### Finding a set formation energy among crystals that contain titanium

This entry searches 13 crystals that contain titanium for one with a formation energy of -0.96 eV/atom, within 0.08 eV/atom. Candidates are calculated one by one with PBE in the unnamed code.

The mean nearest-neighbour distance of each candidate is known from earlier calculations. The table lists them.

\begin{tabular}{lrr}
\hline
candidate & structure & mean nearest-neighbour distance (Å) \\
\hline
TiRuPb2O6 & Fm-3m & 2.1469 \\
Hf2TiVN4 & P2/m & 2.1826 \\
TiWO4 & I-4m2 & 1.9674 \\
TiWGeC & R3m & 2.2745 \\
Hf2TiCN2 & Imm2 & 2.2183 \\
Ti2NbMo3N6 & P3m1 & 2.1370 \\
Ti3Si3N8 & P-6 & 1.7994 \\
ZrTiN2 & R-3m & 2.2034 \\
TiPtSi & half-Heusler & 2.5545 \\
HfTiZn2O6 & C2/m & 1.9565 \\
TiAl2 & Cmmm & 2.7317 \\
Ti4Ta2NbVSi8 & Cmmm & 2.5674 \\
Li2TiCoO4 & C2/m & 2.0271 \\
\hline
\end{tabular}

The choice follows a trend seen in earlier results for crystals that contain titanium. There, a larger mean nearest-neighbour distance mostly means a higher formation energy. TiRuPb2O6 is calculated first. It gives -1.61 eV/atom. Too low, so the search moves to a larger mean nearest-neighbour distance. TiPtSi has 2.5545 Å and gives -0.95 eV/atom. This crystal meets the target. Done.